## Screening crystals of space group I-4 for a chosen longitudinal speed of sound

The question is which of 8 crystals of space group I-4 has a longitudinal speed of sound of 5.48 km/s. A tolerance of 0.09 km/s is allowed. Each candidate is calculated one at a time with PBEsol in VASP. For every candidate, the mean atomic mass is already known. It is listed below.

```
candidate    mean atomic mass (u)
SrW2PbO8                     65.9
GeCO4                        24.8
AlPSe4                       62.3
BaSrMo2O8                    45.4
ZnAlGaSiAs4                  61.2
Be2SiSnAs4                   58.1
AlGaCdTe4                   102.8
AlGaHgS4                     60.8
```

The choice rests on earlier results for crystals of space group I-4. There, a higher mean atomic mass mostly comes with a lower longitudinal speed of sound.

The search begins with BaSrMo2O8. It gives 4.64 km/s. The value falls short of the target. We pick a lower mean atomic mass. GeCO4 has 24.8 u and yields 5.48 km/s. This crystal fits. The search is complete after two runs.